Effective hole mass among crystals that contain germanium

The search looked for an effective hole mass of 0.66 mₑ, within 0.04 mₑ, among 11 crystals that contain germanium. Each candidate was calculated in turn in VASP at the r2SCAN+D3(BJ) level.

Below, each candidate is listed with its minimum direct gap, taken from earlier calculations.

```
candidate,structure,minimum direct gap (eV)
GeSn3Se4S4,P-3m1,0.797
LiGeBS4,I-4,3.361
MgGeN2,Pna2_1,3.348
GeSnSe3S,Pm,0.573
MgGeAs2,I-42d,1.310
Si3GeO8,I-42m,4.956
TiGeTe6,C2/m,0.499
SiGe11,P3m1,0.551
ZnGe2H6,P2_1/c,3.165
GeAs,C2/m,0.590
GeSnO3,C2/m,1.225
```

Among crystals that contain germanium, a larger minimum direct gap had mostly gone with a larger effective hole mass in earlier results. The choice was guided by this.

First, MgGeN2 was taken, giving an effective hole mass of 0.60 mₑ. The value lay below the target, so LiGeBS4, with a larger minimum direct gap (3.361 eV), followed. It gave 0.66 mₑ. The crystal therefore met the requirement, and the search stopped here.